Target: a density of 3.83 g/cm³, within 0.30 g/cm³, among 11 crystals of space group P-6m2. Calculations are PBE+D3(BJ) in VASP, one candidate per run.

The mean atomic mass is already known for every candidate and is listed below.

```
candidate     mean atomic mass (u)
ScB2N3                        18.1
TiMo3S8                       49.3
Al4B4SbAs3N4                  34.6
TaPBr                         97.3
VSbP2Cl2                      50.9
CaInH2N                       34.2
Al2B2Sb3P                     59.0
ScB7N8                        14.5
Re2Se3S                      106.9
W2Se3S                       106.1
In2CdSnO6                     55.7
```

From what I have seen before for crystals of space group P-6m2, the mean atomic mass and the density tend to rise together. I pick candidates on that basis. For ScB7N8, the first candidate, the result is 2.44 g/cm³. Too low. I moved to Al4B4SbAs3N4, whose mean atomic mass is higher (34.6 u), and got 3.64 g/cm³. Good enough: this crystal meets the target, and it took two runs.